## Picking out one of the crystals that contain silver with a given volume per atom

Which of these 12 crystals that contain silver has a volume per atom of 22.4 Å³, give or take 0.4 Å³? We go through them one by one, computing the volume per atom with LDA in ABINIT 10.8.3. Here is the mean atomic mass for each candidate, known before we start:

| candidate | mean atomic mass (u) |
|---|---|
| MgAgP (half-Heusler) | 54 |
| ZnAgSb (half-Heusler) | 98 |
| MgAg (CsCl type) | 66 |
| YAgO2 (P6_3/mmc) | 57 |
| AgS (zinc blende) | 70 |
| AgRu3 (P4/mmm) | 103 |
| BaAgSb (P6_3/mmc) | 122 |
| Al2NiAg (Heusler) | 55 |
| InAgO2 (P6_3/mmc) | 64 |
| Al2CuAg (R3m) | 56 |
| AlAgO2 (P6_3/mmc) | 42 |
| CdAgSb (half-Heusler) | 114 |

Among earlier results for crystals that contain silver, those with a higher mean atomic mass mostly have a larger volume per atom, so that is what guides the choice here. Our first pick is BaAgSb. It comes out at 29.4 Å³. The result is too high, so a crystal with a lower mean atomic mass comes next: AgS, with a mean atomic mass of 70 u. It gives 21.1 Å³. Since that is too low, ZnAgSb, with a higher mean atomic mass of 98 u, is next. Result: 20.6 Å³. For ZnAgSb the rule of thumb fails, and the result drifts away from the target. So the mean atomic mass isn't everything, and we carry on. We're below the target, so we pick AgRu3, whose mean atomic mass of 103 u is higher. That gives 13.9 Å³. The result for AgRu3 moved away from the target, against the rule of thumb, so the mean atomic mass isn't the whole story. Still, the search goes on. We're below the target, so we pick CdAgSb, whose mean atomic mass of 114 u is higher. That gives 22.7 Å³. So the search stops here, since this crystal is the one we were after, found after five runs.